Using PBEsol in VASP, we search for the biaxial strain in the (001) plane at which the mean nearest-neighbour distance of TaSiAs (P4/nmm) equals 2.604 Å, give or take 0.001 Å. Calculations are available only at -0.5, 0, +0.5 and +1 %, so the answer has to be one of these settings.

The first run, at -0.5 %, gives 2.589 Å. At present the result is too low. We know that stretching a crystal usually moves its atoms apart, and this points towards 0 %. That setting gives 2.596 Å. A linear estimate based on the last two results gives about +0.57 %. The closest setting available is +0.5 %, and there the result is 2.604 Å. We have thus reached 2.604 Å within the tolerance, and the search finishes here.

All of the calculations mentioned so far appear below, listed in the order in which they were run.

```
strain (%),mean nearest-neighbour distance (Å)
-0.5,2.589
0,2.596
0.5,2.604
```